### Finding the biaxial strain in the (001) plane that gives Si2Ge3Sn (I-4m2) a target volume per atom

This search looks for the biaxial strain in the (001) plane that brings the volume per atom of Si2Ge3Sn (I-4m2) to 24.16 Å³ within 0.04 Å³, using UPET with PET-OMat-S. You can choose from -1.5, -0.75, 0, +0.75 and +1.5 %. Other settings cannot be run.

Our first setting is 0 %, which gives 24.38 Å³.
The current result is too high. It is known that stretching a crystal usually gives it more volume, so the search continues with -0.75 %. This gives 24.17 Å³.
This is within the tolerance of the target, so the search stops here.